**A crystal with a wanted density among crystals that contain copper**

Suppose a density of 4.53 g/cm³ is required, within 0.20 g/cm³. Which of 10 crystals that contain copper provides it? We calculate candidates one at a time, using VASP with PBEsol.

The table gives the known mean atomic mass of the candidates.

| candidate | structure | mean atomic mass (u) |
|---|---|---|
| K5CuSe3 | P-62m | 55.11 |
| GaCu6Si | Pmm2 | 59.89 |
| LaCdCuPt | F-43m | 127.49 |
| TiCuW | P4/nmm | 98.42 |
| CaZrCu2S4 | Pc | 48.33 |
| GdInCuO4 | I4mm | 57.09 |
| CoCu | WC type | 61.24 |
| Sc2CuSn | F-43m | 68.04 |
| Al2Cu | C2/m | 39.17 |
| Cu2AuPdSn4 | P2/m | 113.17 |

Since earlier results for crystals that contain copper show that a higher mean atomic mass mostly comes with a higher density, the mean atomic mass serves as a guide.

1. A first calculation on Cu2AuPdSn4 returns 9.52 g/cm³.
2. To bring the value down, CoCu is calculated (mean atomic mass 61.24 u, lower): 9.32 g/cm³.
3. Too high, then. Next is Al2Cu, whose mean atomic mass of 39.17 u is lower, and it yields 4.55 g/cm³.

So Al2Cu is the answer, with 4.55 g/cm³, found after three runs.